Task: among 12 crystals of four elements, find one with a volume per atom of 21.2 Å³, within 0.8 Å³. Each candidate is calculated in turn with PET-OMAD-S in UPET.

The table below gives the known mean atomic mass of each candidate.

<table>
<tr><th>candidate</th><th>structure</th><th>mean atomic mass (u)</th></tr>
<tr><td>TaVWC2</td><td>R3m</td><td>88</td></tr>
<tr><td>In6Sb3AsP2</td><td>P31m</td><td>99</td></tr>
<tr><td>InGeSbS4</td><td>I-4m2</td><td>62</td></tr>
<tr><td>HfTi2CN2</td><td>I4/mmm</td><td>52</td></tr>
<tr><td>BaHf2W2S6</td><td>P4/mmm</td><td>96</td></tr>
<tr><td>Al4SbAs2P</td><td>Cm</td><td>51</td></tr>
<tr><td>Co2NiRuSi8</td><td>R3m</td><td>42</td></tr>
<tr><td>Al2In2SbP3</td><td>Amm2</td><td>62</td></tr>
<tr><td>SrLi4TeC</td><td>R3m</td><td>36</td></tr>
<tr><td>BaSrPI</td><td>R3m</td><td>96</td></tr>
<tr><td>GeSb2Te2Se2</td><td>Imm2</td><td>104</td></tr>
<tr><td>Ti2Nb2CN3</td><td>I4/mmm</td><td>42</td></tr>
</table>

We choose by mean atomic mass. For crystals of four elements, a higher mean atomic mass has mostly gone with a larger volume per atom. In6Sb3AsP2 is calculated first. Its volume per atom is 30.3 Å³. This is too high, so we need a lower mean atomic mass. InGeSbS4 has 62 u. Its result is 21.6 Å³. This is the crystal we were looking for.